We searched for the biaxial strain in the (111) plane that gave MgS (rock salt) a minimum direct gap of 3.455 eV, within 0.020 eV. The calculations used RPBE in GPAW 26.7.0. We did not relax the structures here. That had been done earlier with PBEsol. The available settings were 0, +0.75, +1.5 and +2.25 %. No others could be used.

The search began at 0 %, which gave 3.932 eV. The first run sat at the edge of the available settings, and its value came out too high. That left one side to search. +0.75 % came next and gave 3.772 eV. Fitting a straight line to the last two points gave about +2.24 %. At +2.25 %, the nearest available setting, the value was 3.457 eV. This lay within the tolerance of the target, so we stopped.